We set out to find which of 10 crystals that contain aluminium has a formation energy of -0.51 eV/atom, within 0.05 eV/atom, calculating the formation energy with PET-OMAD-S in UPET 0.3.1 for one candidate at a time.

The mean nearest-neighbour distance of each candidate is known from earlier calculations and is listed in the table below.

\begin{tabular}{lrr}
\hline
candidate & structure & mean nearest-neighbour distance (Å) \\
\hline
AlGa3AsP3 & R3m & 2.368 \\
AlGaIn2P4 & Pm & 2.401 \\
VAl & WC type & 2.686 \\
Sc2V2AlGaAs2 & Pm & 2.552 \\
ScAlN2 & P3m1 & 1.940 \\
ZrHfAlN3 & I4mm & 2.109 \\
Nb2AlC & R-3m & 2.346 \\
MgSc2AlAg4 & P4/nmm & 2.826 \\
Al6GaInAs8 & Imm2 & 2.467 \\
ScZnAlPd & F-43m & 2.731 \\
\hline
\end{tabular}

Earlier results for crystals that contain aluminium show that those with a larger mean nearest-neighbour distance mostly also have a higher formation energy, and this was used to guide the choice of candidates.

We began with VAl and obtained a formation energy of -0.12 eV/atom. With the value above the target, we moved to Sc2V2AlGaAs2, whose mean nearest-neighbour distance of 2.552 Å is smaller, and found -0.50 eV/atom. This is the crystal that was sought, so the search ended here after two runs.